**Finding the biaxial strain in the (111) plane that gives InSb (zinc blende) a chosen maximum zone-centre phonon frequency without LO shift**

At which biaxial strain in the (111) plane does the maximum zone-centre phonon frequency without LO shift of InSb (zinc blende) come to 171.48 cm⁻¹, within 0.40 cm⁻¹? I used PBE calculations in VASP to find out. I can only run the calculation at the following settings: -2, -1, 0, +1 and +2 %.

At 0 %, the first run gives 164.11 cm⁻¹.

Since the result is too low and one run cannot show the direction, I ran a second calculation at -2 %. The result is 171.38 cm⁻¹.

That result lies close enough to the target of 171.48 cm⁻¹, and the search stops after two runs.